The aim was to find the strain along [001] under uniaxial stress that brings the mean nearest-neighbour distance of HfTa3 (Cmmm) to 2.8357 Å, within 0.0020 Å. I calculated it with PBEsol in GPAW 26.7.0. The answer has to come from runs at -3, -1.5, 0, +1.5 and +3 %, as I cannot run at any other setting.

A first calculation at 0 % gives 2.8233 Å. The current value is too low. From physics, stretching a crystal usually moves its atoms apart. The next setting is therefore +3 %, and there the value is 2.8454 Å. A straight line through the last two runs reaches the target at about +1.7 %. The nearest setting available is +1.5 %, which gives 2.8346 Å. The result meets the target of 2.8357 Å within the tolerance, so the search ends after three runs.